Problem: which of 12 crystals that contain calcium has a maximum zone-centre phonon frequency without LO shift of 745.32 cm⁻¹, within 20.00 cm⁻¹? The maximum zone-centre phonon frequency without LO shift is calculated with PBE in the unnamed code, one candidate at a time. Earlier calculations give the mean nearest-neighbour distance for each candidate, as listed below.

| candidate | mean nearest-neighbour distance (Å) |
|---|---|
| CsCaCl3 (cubic perovskite) | 2.9588 |
| Ca4NbAsS8 (C2/m) | 2.5549 |
| SrCaZr2O6 (Pmm2) | 2.1355 |
| SrCa2Zr3O9 (P4/mmm) | 2.2400 |
| CaNbO3 (cubic perovskite) | 2.1773 |
| CaTiSO2 (P3m1) | 2.1354 |
| Ca2ZrTiO6 (Pmm2) | 2.0018 |
| SrCaSn2O6 (Pmm2) | 2.1562 |
| Ca2TaAlO6 (P4/mmm) | 2.0532 |
| CaZnPI (R3m) | 2.7261 |
| Ca2TiSnO6 (P4/mmm) | 2.1141 |
| SrCaSn2O6 (I-42m) | 2.1671 |

The choice is guided by earlier results for crystals that contain calcium: in these, a larger mean nearest-neighbour distance mostly comes with a lower maximum zone-centre phonon frequency without LO shift. For SrCaSn2O6 (Pmm2), the first candidate, the calculated maximum zone-centre phonon frequency without LO shift is 723.65 cm⁻¹. The last result is too low, so the next candidate has a smaller mean nearest-neighbour distance: CaTiSO2, with 2.1354 Å. It gives 622.51 cm⁻¹. Against expectation, CaTiSO2 moved the result away from the target. The mean nearest-neighbour distance alone does not determine the outcome. The search goes on. Since the value is below the target, we move to a smaller mean nearest-neighbour distance and take Ca2ZrTiO6, whose mean nearest-neighbour distance is 2.0018 Å. The result is 743.06 cm⁻¹. This is the crystal that was looked for. The search took three runs.